Calculations with r2SCAN in the unnamed plane-wave code are used to identify the pressure that brings the Drude plasma energy of Ni3Ge (Cu3Au type) to 1.994 eV, within 0.004 eV. The set of permitted settings comprises 0, 4, 8 and 12 GPa and nothing beyond these.

The search begins at 8 GPa, where the result is 1.966 eV.
As the value is too low and the direction of change is not yet known, a second run at 0 GPa is performed, with a result of 1.906 eV.
A linear estimate based on the last two results places the target near 11.7 GPa. The run is therefore made at 12 GPa, the closest available setting, and yields 1.994 eV.
This agrees with the target within the tolerance, so no further calculation is required.